We seek the biaxial strain in the (001) plane at which MgZrO3 (Cm) attains a density of 4.65 g/cm³ to within 0.01 g/cm³, determining it through rigid-ion Morse calculations in LAMMPS 22 Jul 2025. Calculations are available only at -3.6, -2.4, -1.2 and 0 %, so the answer has to be drawn from these settings.

The opening run is made at 0 % and returns 4.46 g/cm³. The result so far was too low, and since stretching a crystal usually lowers its density, the next run used -2.4 %, which gave 4.58 g/cm³.

Drawing a straight line through the last two points suggests roughly -3.8 %, so the run is made at the nearest setting, -3.6 %, which yields 4.64 g/cm³. As this result falls within the tolerance around the target of 4.65 g/cm³, the search stopped at this point.